Using WC in GPAW, the ionisation energy is calculated for one candidate after another, in order to find which of 12 films with (0001) faces reaches 8.494 eV within 0.200 eV. The crystal structures had been relaxed with PBE before these calculations.

Earlier calculations give the following values of band gap for the candidates.

```
candidate	crystal structure	film	band gap (eV)
SrCd2P2(0001)	P-3m1	7.3 Å	0.6
Ge3N4(0001)	P6_3/m	4.7 Å	0.4
Si(0001)	P6_3/mmc	15.9 Å, H-capped	0.6
CsRb2Bi(0001)	–	12 Å, Cs at the surface	0.1
Rh2O3(0001)	R-3c	7.0 Å	0.3
SnO2(0001)	P3_221	10.6 Å	1.7
SiO2(0001)	–	9 Å, O at the surface	3.6
Rb2KBi(0001)	–	12 Å, K at the surface	0.2
Si5Se2O8(0001)	–	9 Å, Se at the surface	2.4
Si3N4(0001)	P6_3/m	7.3 Å	1.9
GeO2(0001)	P3_221	9.6 Å	3.4
AlGaO3(0001)	R-3	13.4 Å	3.5
```

Earlier results for films with (0001) faces show that those with a larger band gap mostly have a higher ionisation energy. This guides the choice of candidates.

For Si5Se2O8(0001), the first candidate, the calculation gives 6.425 eV. To raise the result, the search moves to a larger band gap: SiO2(0001), with 3.6 eV, gives 8.396 eV. This crystal therefore satisfies the condition, and the search ends after two runs.